Among 10 crystals with the wurtzite structure, one with a minimum direct gap of 2.646 eV, within 0.100 eV, was to be found. Candidates were calculated one at a time with mBJ in VASP. Before these calculations, the structures were relaxed with PBE. For each candidate, the mean atomic mass, which was known beforehand, is given in the following table.

| candidate | mean atomic mass (u) |
|---|---|
| MgO | 20 |
| ZnS | 49 |
| CdTe | 120 |
| CdS | 72 |
| AlSb | 74 |
| HgS | 116 |
| GaN | 42 |
| ZnSe | 72 |
| AlAs | 51 |
| SiGe | 50 |

The candidates were chosen with the help of earlier results for crystals with the wurtzite structure, in which a higher mean atomic mass mostly goes together with a smaller minimum direct gap.

1. A value of 1.712 eV was obtained for CdTe, the first candidate.
2. Too low a result was obtained, and the next candidate, HgS, was picked for its lower mean atomic mass of 116 u. Its result is 0.672 eV.
3. The rule of thumb did not hold for HgS: its result lies further from the target. So more than the mean atomic mass counts, and further candidates were calculated. To bring the result up, CdS was taken next, as its mean atomic mass of 72 u is lower. It gave 2.651 eV.

This agrees with the target of 2.646 eV within the tolerance, and the search was concluded with this crystal. In total, three runs were made.